The pressure required for a target lattice parameter c of TaVO5 (Pm)

The lattice parameter c of TaVO5 (Pm) should reach 6.22 Å, within 0.03 Å. The pressure needed for this is found from PET-OMAD-S calculations in UPET. Calculations are available only at the following settings: 0, 5, 10 and 15 GPa.

A first run is made at 10 GPa. It gives 6.00 Å. It is known that pressure usually shortens the lattice parameters. As the value is too low, the search moves to 0 GPa and obtains 6.43 Å. By a linear estimate, the target lies at about 4.9 GPa. The next run uses the nearest available setting, 5 GPa, and gives 6.24 Å. The result meets the target of 6.22 Å within the tolerance, so no further run is needed. The search took three runs.